Which of 13 crystals that contain zinc has an effective hole mass of 0.32 mₑ, within 0.04 mₑ? The effective hole mass is calculated for one candidate at a time with r2SCAN in the unnamed code. The geometries come from an earlier relaxation with PBEsol.

Earlier calculations give the band gap of each candidate:

| candidate | structure | band gap (eV) |
|---|---|---|
| MgZn4O5 | R3m | 1.5 |
| ZnCdTe2 | P3m1 | 1.4 |
| Mg3ZnSi4N8 | P1 | 4.3 |
| MgZn3Si4N8 | P1 | 4.0 |
| Zn2CdHgTe2Se2 | Pc | 0.7 |
| Zn5Te3S2 | R3m | 0.8 |
| MgZn4O5 | I-4 | 1.7 |
| Zn2GeO3 | Imm2 | 1.1 |
| ZnCd7Te8 | P3m1 | 1.3 |
| Zn5Te2S3 | C2 | 2.1 |
| Zn2TeSe | P2 | 1.1 |
| ZnCdSe2 | P3m1 | 1.3 |
| ZnCd2HgSe4 | Cm | 0.3 |

The choice of candidate follows a pattern seen earlier for crystals that contain zinc. Where the band gap is larger, the effective hole mass is mostly larger as well.

First comes MgZn4O5 (R3m), whose effective hole mass is 0.71 mₑ. To lower the result, we choose Zn2CdHgTe2Se2, whose band gap of 0.7 eV is smaller. The calculation gives 0.17 mₑ. A straight line through the last two results puts the target at a band gap of about 0.9 eV. Of the remaining candidates, Zn5Te3S2 comes nearest, with 0.8 eV, and it gives 0.28 mₑ. That settles the search: this crystal is the one wanted.